The task here is to find the biaxial strain in the (001) plane at which Ge3N4 (Fd-3m) has a mean nearest-neighbour distance of 1.9130 Å, allowing 0.0010 Å either way. The calculations use r2SCAN in the unnamed plane-wave code. I can only run the calculation at the following settings: -1.5, -0.75, 0, +0.75 and +1.5 %.

I start with a run at 0 % and obtain 1.9212 Å. My result is too high at this point. Since stretching a crystal usually moves its atoms apart, the next setting should be -1.5 %. It gives 1.9057 Å. The linear estimate from the last two runs puts the target at about -0.79 %. The nearest setting I can use is -0.75 %, and there I get 1.9133 Å. This is within the tolerance, so the search ends here.

The table below lists all the runs I have just described, in the order in which I made them.

```
strain (%),mean nearest-neighbour distance (Å)
0,1.9212
-1.5,1.9057
-0.75,1.9133
```